### Screening crystals of three elements for a prescribed volume per atom

Which of the 11 crystals of three elements has a volume per atom of 10.619 Å³? A result within 0.200 Å³ is accepted, and the volume per atom is obtained for each candidate separately from LDA+U calculations in GPAW.

The mean atomic mass of each candidate is already known and is listed below.

```
candidate         structure  mean atomic mass (u)
FeH2O2                P-3m1                    18
LiNiO2               P4/mmm                    24
BiFeO3                 P4mm                    63
NiH2O2                P-3m1                    19
LiCoO2                 R-3m                    24
YVO4               I4_1/amd                    34
LaTiO3     cubic perovskite                    47
LaAlO3     cubic perovskite                    43
LiCoO2               P6_3mc                    24
LaScO3     cubic perovskite                    46
LiTiO2               P4/mmm                    22
```

For crystals of three elements, earlier results indicate that the volume per atom is mostly larger where the mean atomic mass is higher. This trend is used in choosing the next candidate. The first candidate is LaTiO3, and its volume per atom is found to be 11.674 Å³. This is too high, so a crystal with a lower mean atomic mass is taken next: LaAlO3, whose mean atomic mass is 43 u. It gives 10.527 Å³. This crystal is therefore the one sought, and the search is ended.